# Tuning the minimum direct gap of WMoSe2S2 (single layer) through the biaxial strain in its plane

The question is at what biaxial strain in its plane the minimum direct gap of WMoSe2S2 (single layer) equals 1.31 eV, give or take 0.01 eV. Each run is an optB86b-vdW calculation in VASP. The geometries used here had been relaxed with PBE first. The choice is limited to 0, +0.75, +1.5 and +2.25 %. Settings in between can't be run.

We start at 0 % and get 1.49 eV.

We started at the end of the range, and the result came out too high. That leaves settings on one side only. Next is +1.5 %, which gives 1.37 eV.

Going by a straight line through the last two results, the target should be near +2.25 %. At +2.25 %, the nearest setting, we get 1.31 eV.

Close enough to the target of 1.31 eV. The search ends after three runs.